The aim is to find the share of Ga replaced by In at which Ga2TeS2 (I4_1md) has a density of 4.401 g/cm³ (within 0.008 g/cm³), using PBEsol calculations carried out with VASP. Only the settings 0, 25, 50, 75 and 100 % were accessible in the calculations.

The first run, at 75 %, gives 4.484 g/cm³.
One value that is too high does not indicate how the setting should change, so 100 % is tried next and gives 4.506 g/cm³.
Because the previous change moved the result away from the target, the setting is taken to the opposite side, 25 %, giving 4.420 g/cm³.
A straight line through the last two runs reaches the target at about 8 %. The nearest available setting is 0 %, which gives 4.380 g/cm³.
Although 4.401 g/cm³ falls between the results for the neighbouring settings 0 % and 25 %, neither comes within the tolerance. Of the two, 25 % is closer, giving 4.420 g/cm³. Interpolating linearly between them places the target at about 13 %.